### Selection from films with (110) faces that contain oxygen by ionisation energy

The search covers 9 films with (110) faces that contain oxygen, with the aim of finding an ionisation energy of 5.66 eV (tolerance 0.09 eV). Candidates were calculated one after another with PBE in VASP 6.6.1.

Values of the mean nearest-neighbour distance from earlier calculations are collected below for all candidates.

| candidate | crystal structure | film | mean nearest-neighbour distance (Å) |
|---|---|---|---|
| TaAlO4(110) | C2/m | 10.9 Å | 1.855 |
| TiO2(110) | – | 10 Å, O at the surface | 1.901 |
| YNbO4(110) | C2/c | 14.4 Å | 1.949 |
| ScAsO4(110) | I4_1/amd | 9.7 Å | 1.791 |
| AgBiO2(110) | Pmc2_1 | 3.5 Å | 2.113 |
| MgCO3(110) | Pnma | 7.0 Å | 1.433 |
| ScPO4(110) | I4_1/amd | 7.1 Å | 1.656 |
| Si4SO7(110) | – | 12 Å, S at the surface | 1.795 |
| ZrSiO4(110) | I4_1/amd | 7.1 Å | 1.734 |

Within films with (110) faces that contain oxygen, earlier results link a larger mean nearest-neighbour distance to a lower ionisation energy in most cases. The candidates were chosen on this basis.

1. The first candidate is ZrSiO4(110), with an ionisation energy of 7.76 eV.
2. The value lies above the target. YNbO4(110), whose mean nearest-neighbour distance is larger at 1.949 Å, was calculated next and gives 5.49 eV.
3. A straight line through the last two points reaches the target at a mean nearest-neighbour distance of about 1.933 Å. Among the candidates not yet calculated, TiO2(110) (1.901 Å) is closest and yields 7.38 eV.

The search was stopped after three runs. According to the results so far and the rule used to select candidates, the sought crystal should have a mean nearest-neighbour distance in the range 1.901 Å to 1.949 Å. No untried candidate lies in this range, and the closest value obtained was 5.49 eV, for YNbO4(110).